Matching a wanted bulk modulus within crystals of the NiAs type: a computational search

Using SevenNet 0.13.0 with SevenNet-0, we calculate the bulk modulus of 8 crystals of the NiAs type, one at a time, until one reaches 267 GPa within 9 GPa.

For each candidate, the mean nearest-neighbour distance is already known from earlier calculations:

| candidate | mean nearest-neighbour distance (Å) |
|---|---|
| FePd | 2.6608 |
| ScTe | 2.9485 |
| NbN | 2.2248 |
| NiTe | 2.6530 |
| LaAs | 3.1136 |
| GaAs | 2.7066 |
| CoCu | 2.4927 |
| WN | 2.2012 |

Since earlier results for crystals of the NiAs type mostly pair a larger mean nearest-neighbour distance with a lower bulk modulus, we choose candidates accordingly. Starting with NiTe, we obtain a bulk modulus of 111 GPa. The result is below the target. Next is NbN, with a smaller mean nearest-neighbour distance of 2.2248 Å, giving 300 GPa. The value is above the target. The next candidate should have a larger mean nearest-neighbour distance. CoCu has 2.4927 Å, and it gives 149 GPa. The search ends without a hit. Going by the results so far and the rule we followed, the mean nearest-neighbour distance of the wanted crystal should lie between 2.2248 Å and 2.4927 Å. None of the untried candidates meets this. For reference, the nearest result was 300 GPa, for NbN.